The change in volume per atom of cerium-doped crystals and the search for a wanted value

This section follows a search among 10 cerium-doped crystals for a change in volume per atom of 3.56 %, within 0.30 %, in which the candidates are calculated one at a time with PET-OMat-S in UPET 0.3.1.

The distance to the site's neighbours of each candidate is already known from earlier calculations and is listed in the following table.

```
candidate,crystal structure,defect,mean distance to neighbours (Å)
In2O3,R-3c,"Ce-doped, cell of 30 atoms",2.3324
LaAgO2,R-3m,"Ce-doped, cell of 28 atoms",2.3107
SrTiO3,cubic perovskite,"Ce-doped, cell of 40 atoms",2.1394
HfSi5N8,Pm,"Ce-doped, cell of 42 atoms",2.1639
CaF2,fluorite,"Ce-doped, cell of 24 atoms",2.4736
Si2GeN4,Pm,"Ce-doped, cell of 28 atoms",2.1360
Si3N4,P6_3/m,"Ce-doped, cell of 28 atoms",2.1344
Al2O3,C2/m,"Ce-doped, cell of 30 atoms",2.1557
Sn3N4,Fd-3m,"Ce-doped, cell of 28 atoms",2.3308
La2O3,P-3m1,"Ce-doped, cell of 30 atoms",2.4741
```

Earlier results for cerium-doped crystals show that those with a larger distance to the site's neighbours mostly have a smaller change in volume per atom. This guides the choice among the candidates.

We begin with Ce-doped SrTiO3, for which the calculation gives 5.16 %. The value is above the target, and the next candidate is therefore Ce-doped HfSi5N8, whose distance to the site's neighbours of 2.1639 Å is larger. Its result is 3.59 %. This is the crystal that was sought, and the search ends here.